Here's the question. At what biaxial strain in the (100) plane does the minimum direct gap of Zr2N2O (I4/mmm) reach 2.304 eV, within 0.005 eV? We answer it with SCAN+rVV10 calculations in VASP. Runs are possible at 0, +1, +2 and +3 %. That's the full list.

First run: 0 %. Result: 2.378 eV. Too high at the extreme setting. So we can drop that end and look only the other way. +1 % is next. The result is 2.341 eV. The straight line through the last two results reaches the target near +2.0 %. So next is +2 %, the closest we have. That gives 2.301 eV. That is close enough to 2.304 eV. The search is done after three runs.

To sum up, here are all the runs in the order we made them.

```
strain (%)  minimum direct gap (eV)
0                             2.378
1                             2.341
2                             2.301
```